Search over biaxial strain in the (11-20) plane for a target volume per atom in ZnCdTeSe (P3m1)

The question for this part of the work was at what biaxial strain in the (11-20) plane the volume per atom of ZnCdTeSe (P3m1) comes to 28.55 Å³, within 0.04 Å³. We answered it with Stillinger-Weber calculations in LAMMPS. Our runs are restricted to 0, +0.75, +1.5 and +2.25 %, which means any answer must come from among these points.

Our starting point was 0 %, where the calculation gave 28.07 Å³. The value obtained so far was too low, and since stretching a crystal usually gives it more volume, the search moved to +1.5 %, which gave 28.57 Å³. This lies within the tolerance, so the search ended here after two runs.